We seek the pressure at which Pt (fcc) attains a lattice parameter a of 3.92 Å to within 0.01 Å, determining it through r2SCAN calculations in VASP 6.6.1. Calculations are available only at 0, 5, 10 and 15 GPa, so the answer has to be drawn from these settings.

Starting at 0 GPa, one obtains 3.94 Å.

The result so far was too high, and since pressure usually shortens the lattice parameters, the next run used 5 GPa, which gave 3.92 Å.

As this result falls within the tolerance around the target of 3.92 Å, the search stopped at this point.